# Share of Ti replaced by Hf as a means of fixing the lattice parameter a of TiTe (WC type)

Target: a lattice parameter a of 3.7263 Å ± 0.0020 Å for TiTe (WC type). Parameter varied: share of Ti replaced by Hf. Method: r2SCAN+rVV10+SOC, the unnamed code. No setting other than 0, 33.3, 50, 83.3 and 100 % can be used in the runs.

The first run is made at 0 % and gives 3.6540 Å. Since the result at the extreme setting was already too low, the search continues on the one remaining side with 33.3 %, which gives 3.6916 Å. The last two runs, joined by a straight line, place the target at about 64 %. At 50 %, the nearest setting available, the result is 3.7053 Å. A straight line through the last two runs reaches the target at about 76 %. The nearest available setting is 83.3 %, which gives 3.7210 Å. On a linear estimate the target lies at about 95 %. Of the settings available, 100 % is nearest. It gives 3.7260 Å. With this result inside the tolerance, the search is concluded.